### Tuning the lattice parameter a of Ga2O3 (C2/m) by varying the share of Ga replaced by Al

For Ga2O3 (C2/m), which share of Ga replaced by Al gives a lattice parameter a of 11.9529 Å, to within 0.0200 Å? Calculations with MACE-MPA-0, run in MACE, will tell us. Calculations are possible at 0, 25, 50, 75 and 100 %, but not at any setting in between.

A first run at 50 % yields 12.2771 Å. Since the value is too high and one run cannot indicate the direction, we try 75 % next. This gives 12.1048 Å. A straight line through the last two runs reaches the target at about 97 %. The nearest available setting is 100 %, which gives 11.9400 Å. This is within the tolerance, so the search stops here.